Finding a crystal with a set band gap among crystals of space group I-42m

This search covers 12 crystals of space group I-42m and looks for a band gap of 3.49 eV within 0.06 eV, using PBE+D3 as implemented in CP2K for one candidate after another.

Earlier calculations give the volume per atom for each candidate, as listed below.

```
candidate   volume per atom (Å³)
Ag2HgSiTe4                 31.33
Au2HgSiTe4                 30.84
SrSn2PbO6                  14.02
Li2HgSiTe4                 29.84
CaSn2PbO6                  13.61
GaAl3N4                    10.77
GaAl3As4                   23.26
Zn2InCuSe4                 23.79
Cu2HgSiTe4                 28.09
Al3GaSb4                   29.85
Zn2InAgSe4                 25.24
CdCu2SnS4                  21.37
```

For crystals of space group I-42m, earlier results show a band gap that is mostly smaller where the volume per atom is larger. We let this guide which candidate to try.

Our first calculation is for SrSn2PbO6: 1.06 eV. Since we fell short, we look for a smaller volume per atom. GaAl3N4, at 10.77 Å³, gives 3.45 eV. That meets the target of 3.49 eV within the tolerance, and the search stops here.